At which strain along [010] under uniaxial stress does the density of WMo (Ama2) reach 14.33 g/cm³, within 0.01 g/cm³? Calculations with PBE in CP2K answer this. Runs are possible only at -1.2, 0, +1.2 and +2.4 %.

Starting at 0 %, the result is 14.28 g/cm³.

With the value too low, the search moves toward −1.2 % because stretching a crystal usually lowers its density. That run gives 14.33 g/cm³.

That is close enough to 14.33 g/cm³, and no further runs are made.